Search across 8 crystals of space group Pm that contain lead. Target density of states near the Fermi level: 0.37 states/eV per atom ± 0.01 states/eV per atom. Each candidate is run with r2SCAN in VASP.

Earlier calculations supply mean nearest-neighbour distance for all candidates, listed below.

```
candidate,mean nearest-neighbour distance (Å)
Pt4SiPb3,2.5703
Si3Sn2Pb3,2.5961
SiGe4Sn2Pb,2.5507
In3Ag3PbSb,2.8310
Ge5Pb3,2.6253
Si2Ge3Pb2C,2.2496
CoNi3SiPb3,2.4153
Si3Ge2PbC2,2.0493
```

Among crystals of space group Pm that contain lead, earlier results link a larger mean nearest-neighbour distance to a higher density of states near the Fermi level in most cases. The search uses this to pick the next candidate.

Starting point Ge5Pb3, result 0.27 states/eV per atom. The result is below target, so In3Ag3PbSb, with a larger mean nearest-neighbour distance of 2.8310 Å, is next. It gives 0.38 states/eV per atom. This crystal meets the target within tolerance. The search stops here.